Calculations with PBEsol in SIESTA 5.4.2 were made, one candidate at a time, to find which of 14 crystals that contain nickel had a formation energy of -1.463 eV/atom within 0.020 eV/atom. The table below lists the known mean atomic mass of each candidate.

| candidate | structure | mean atomic mass (u) |
|---|---|---|
| TaNb2Al7Ni2 | Cm | 56.1 |
| GaNi6Si2 | P-62m | 53.1 |
| In4Ni5Cu2Ag2Pd3 | Cm | 88.4 |
| NiCu5Sn6 | R-3 | 90.7 |
| ScNi3 | Cu3Au type | 55.3 |
| TiNiSi2Ge2 | F222 | 51.3 |
| Co2Ni2SiGe | P3m1 | 56.0 |
| MgFe4NiO8 | F-43m | 31.0 |
| Ni2Pt2W | C2/m | 138.3 |
| InNi3PdBi | P3m1 | 101.0 |
| Mg2Co3Ni3C2 | Pmmm | 42.6 |
| NiCu3Ag2 | C2/m | 77.5 |
| CoNiSi2 | P4/mmm | 43.4 |
| Ni3Sn2BiSb | Pm | 106.3 |

The choice was guided by earlier results for crystals that contain nickel, in which a higher mean atomic mass mostly went with a higher formation energy.

For Ni3Sn2BiSb, the first candidate, the formation energy came out as -0.100 eV/atom.

This was too high, so a crystal with a lower mean atomic mass came next: MgFe4NiO8, whose mean atomic mass was 31.0 u. It gave -1.469 eV/atom.

This was the crystal that was sought, and the search stopped after two runs.